Finding the biaxial strain in the (11-20) plane that gives Mg2GeSnO6 (R3) its target mean nearest-neighbour distance

This memo tracks a search: for Mg2GeSnO6 (R3), what biaxial strain in the (11-20) plane brings the mean nearest-neighbour distance to 1.9482 Å within 0.0010 Å? Each run uses rigid-ion Morse in LAMMPS. We can run the calculations at -2, -1, 0, +1 and +2 % and at no other settings.

At -1 %, the first result is 1.9302 Å. So far the result is too low. We know that stretching a crystal usually moves its atoms apart, so that points to 0 % as the next setting. It gives 1.9405 Å. From the last two runs, a linear estimate lands at about +0.7 %. The closest setting we can use is +1 %. Result: 1.9444 Å. The straight line through the two most recent runs hits the target around +2.0 %. At +2 %, the nearest available setting, we get 1.9485 Å. The search ends here, since this is within the tolerance. Total: four runs.